Here is how I searched 13 crystals that contain gallium for a band gap of 4.33 eV, within 0.10 eV. The runs used LAK in VASP, one candidate at a time. All crystal structures come from an earlier relaxation with PBEsol.

For guidance I used the mean atomic mass, which is known for all of them:

```
candidate	structure	mean atomic mass (u)
Ga3In4AsP6	R3m	66
YSc2GaN4	I-4m2	38
Ga2InB2P5	I-4m2	43
GaAgO2	R-3m	52
GaCuO2	P6_3/mmc	41
Y2GaN3	P3m1	48
GaCuSe2	I-42d	73
AlGaIn2S6	P-6m2	52
TaGaO4	P2/c	52
GaInAs2	Pmn2_1	84
AlGaO3	Cm	29
Ga2AgAuO4	P-6m2	64
Mg2GaCuS4	I-42m	39
```

I chose by mean atomic mass. In earlier results for crystals that contain gallium, crystals with a higher mean atomic mass mostly have a smaller band gap. First up was Y2GaN3. The result was 1.51 eV. Too low. Next was AlGaO3, with a lower mean atomic mass of 29 u. The result was 4.27 eV. That matches 4.33 eV within the tolerance. This is the one. It took two runs.